Which of the crystals that contain tellurium has the wanted density

Calculations with optB88-vdW in CP2K, done one candidate at a time, were used to find which of 14 crystals that contain tellurium has a density of 5.419 g/cm³, within 0.200 g/cm³. Mean atomic mass is available for all candidates beforehand:

| candidate | mean atomic mass (u) |
|---|---|
| Sc6TeSe5 (P3m1) | 66.02 |
| Zn3CdTe4 (P3m1) | 102.37 |
| Sn2TeS (P4/mmm) | 99.27 |
| Sc4Te5Se (R-3m) | 89.68 |
| W2TeSe3 (P3m1) | 122.03 |
| WMoTe3S (P3m1) | 115.77 |
| Sn4Te2SeS (P2/m) | 105.13 |
| Re2Te3S (P3m1) | 131.21 |
| PtTeS (R3m) | 118.25 |
| Sb4Te5Se (R-3m) | 120.40 |
| PbTe (rock salt) | 167.40 |
| W3Te5Se (Cm) | 140.94 |
| BiSbTe2Se (R3m) | 132.98 |
| NbAlTe4 (I222) | 105.05 |

For crystals that contain tellurium, previous results show a trend: higher mean atomic mass, mostly higher density. The choice of candidates follows it. Sc6TeSe5 first: 4.639 g/cm³. The result is too low. Sc4Te5Se, whose mean atomic mass is 89.68 u and so higher, gives 5.075 g/cm³. A straight line through the last two results puts the target at a mean atomic mass of about 108.35 u. The closest remaining candidate is Sn4Te2SeS (105.13 u), which gives 5.688 g/cm³. Linear estimate from the last two points: mean atomic mass about 98.35 u. Nearest candidate left: Sn2TeS at 99.27 u. Result: 5.389 g/cm³. This crystal meets the target within the tolerance. Total: four runs.